The question was which of 12 films that contain germanium had a work function of 5.1 eV, within 0.1 eV. We calculated the work function one candidate at a time, with PBEsol in the unnamed plane-wave code. Here is the mean nearest-neighbour distance for each candidate, as known from earlier calculations.

```
candidate          crystal structure    film  mean nearest-neighbour distance (Å)
GeN2(110)                       Pa-3   5.0 Å                                 1.54
Fe3Ge2(11-20)                  P-6m2   3.9 Å                                 2.38
LaCuAuGe2(100)                 I-4m2   6.4 Å                                 2.63
NbW2SiGe5(010)                    Cm   9.3 Å                                 2.59
ThGe2(110)                  I4_1/amd   7.1 Å                                 2.71
Rh2SiGe(010)                  Pmc2_1   6.4 Å                                 2.32
Ti2Pt2SiGe(11-20)                R3m   6.2 Å                                 2.47
NbGe2(11-20)                  P6_222   5.8 Å                                 2.62
FeGe(001)                      P2_13  11.5 Å                                 2.35
Zr2TaGe2(100)                 P4/mbm  10.4 Å                                 2.66
LaNi2Ge2(100)                 I4/mmm   4.2 Å                                 2.40
Mn2CoIrGe2(11-20)              P-6m2   8.3 Å                                 2.43
```

Earlier results for films that contain germanium showed that those with a larger mean nearest-neighbour distance mostly had a smaller work function. We used that to guide the choice.

1. First up was Mn2CoIrGe2(11-20). Its work function was 4.8 eV.
2. To bring the value up, the next pick had a smaller mean nearest-neighbour distance. It was Rh2SiGe(010), whose mean nearest-neighbour distance was 2.32 Å, and the result was 4.5 eV.
3. For Rh2SiGe(010) the value went the wrong way, which showed that mean nearest-neighbour distance did not tell the whole story. The search continued. Since the result was below the target, we moved to a smaller mean nearest-neighbour distance and took GeN2(110) (1.54 Å), which gave 5.1 eV.

So GeN2(110) met the target, at 5.1 eV.